Screening crystals of space group Pm for a target band gap

Which of 9 crystals of space group Pm has a band gap of 2.940 eV, within 0.090 eV? The band gap is calculated with PBEsol in ABINIT 10.8.3, one candidate at a time. The candidates, with their known mean atomic mass:

| candidate | mean atomic mass (u) |
|---|---|
| Zr2SiGeO8 | 34.3 |
| Y2AlBN4 | 34.0 |
| AlGa2InAs2P2 | 61.6 |
| Al2GaInO6 | 33.5 |
| AlGa2InP4 | 50.6 |
| Cs4Hg2Te3S | 134.8 |
| GaInAsP | 72.6 |
| ZrTi3O8 | 30.2 |
| SiGeSnPb | 106.7 |

Among crystals of space group Pm, those with a higher mean atomic mass have mostly had a smaller band gap in earlier results, and the choice of candidates follows this.

The first candidate is AlGa2InP4, with a band gap of 1.139 eV.

Too low. Next is ZrTi3O8, whose mean atomic mass is lower at 30.2 u, giving 2.971 eV.

With the result inside the tolerance of the target, this crystal is the one sought. The search took two runs.